### Searching among crystals that contain sulfur for a target band gap

Among 11 crystals that contain sulfur, we search for one with a band gap of 0.876 eV within 0.100 eV, calculating each candidate separately with HSE03 in the unnamed code. Before these calculations, the structures were relaxed with a different method, r2SCAN. Below, the table lists the mean atomic mass of each candidate, which is already known.

```
candidate          mean atomic mass (u)
MgZn4S2O3 (Cm)                       40
HfTiS4 (P-4m2)                       59
Cu2HgGeS4 (I-42m)                    66
K2Na2H4SeS3 (Cm)                     25
Ba3Zr2S7 (I4/mmm)                    68
Li2SO4 (P2_1/c)                      16
MgZn4S5 (Imm2)                       45
CsSN (Amm2)                          60
Zn2Cd2HgS5 (R3m)                     72
MgZn4S3O2 (Imm2)                     41
MgZn4S4O (Imm2)                      43
```

The choice was guided by earlier results for crystals that contain sulfur, among which those with a higher mean atomic mass mostly have a smaller band gap. Starting with K2Na2H4SeS3, the calculated band gap is 3.721 eV. Too high, so a crystal with a higher mean atomic mass is tried: MgZn4S5, at 45 u, which gives 3.334 eV. The value lies above the target. The next candidate, Cu2HgGeS4, has a higher mean atomic mass of 66 u and gives 0.910 eV. This is within the tolerance, and the search ended after three runs with this crystal.